### Screening of lanthanum-doped crystals for a target change in volume per atom

Target: a change in volume per atom of 5.0 %, within 0.2 %. Candidates: 9 lanthanum-doped crystals. Method: r2SCAN in the unnamed code, one candidate per run. Values of distance to the site's neighbours for each candidate, from earlier calculations, are listed below.

| candidate | crystal structure | defect | mean distance to neighbours (Å) |
|---|---|---|---|
| LiNbO3 | R3c | La-doped, cell of 40 atoms | 2.347 |
| WN | WC type | La-doped, cell of 36 atoms | 2.469 |
| Y5Si3 | P6_3/mcm | La-doped, cell of 32 atoms | 3.166 |
| ThB6 | Pm-3m | La-doped, cell of 28 atoms | 3.029 |
| Mg2Zn3CdO6 | Cm | La-doped, cell of 36 atoms | 2.269 |
| KHg2 | Imma | La-doped, cell of 24 atoms | 3.755 |
| BaSrTi2O6 | Cm | La-doped, cell of 40 atoms | 2.723 |
| Ca2Mg4AsN3 | Cm | La-doped, cell of 30 atoms | 2.822 |
| ThTc2Si2 | I4/mmm | La-doped, +1.6% biaxial strain in the (001) plane, cell of 25 atoms | 3.315 |

Earlier results for lanthanum-doped crystals show that those with a larger distance to the site's neighbours mostly have a smaller change in volume per atom. This guides the choice of candidates.

La-doped Y5Si3 is calculated first and gives 1.2 %. Too low. Moving to a smaller distance to the site's neighbours, the next run is La-doped WN (distance to the site's neighbours 2.469 Å), with a result of 8.0 %. A straight line through the last two results puts the target at a distance to the site's neighbours of about 2.776 Å. Of the remaining candidates, La-doped Ca2Mg4AsN3 comes nearest (2.822 Å), and it gives 5.1 %. This is the required crystal. The search is complete after three runs.